The aim is to find the shear strain between [001] and [110] at which the mean nearest-neighbour distance of AlRu (CsCl type) reaches 2.5906 Å, within 0.0030 Å. This is determined by calculations with optB88-vdW in CP2K 2026.2. Calculations are available only at the following settings: 0, +1.5, +3 and +4.5 %.

Starting at +4.5 %, the calculation returns 2.5521 Å.
The first run used the extreme setting at one end of the available range, and its value was already too low. Only settings on one side of it could therefore raise the value, and the next run used +3 %, which gave 2.5705 Å.
A linear estimate based on the last two runs points to about +1.4 %, and the nearest available setting, +1.5 %, yields 2.5889 Å.
This meets the target within the tolerance. In total, three runs were needed.